The task is to find the strain along [100] under uniaxial stress at which LiGaO2 (P4/mmm) has a density of 5.55 g/cm³, to within 0.01 g/cm³. Each run uses PBEsol in Quantum ESPRESSO. Runs can only be done at -3.6, -2.4, -1.2 and 0 %. Nothing in between is available.

Starting at 0 %, the calculation returns 5.41 g/cm³.

We know that stretching a crystal usually lowers its density. With the value so far too low, the next setting to try is -1.2 %. It gives 5.46 g/cm³.

A straight line through the two latest runs crosses the target at about -3.4 %. The run at -3.6 %, nearest to this, gives 5.55 g/cm³.

The target of 5.55 g/cm³ is met within the tolerance, and the search finishes after three runs.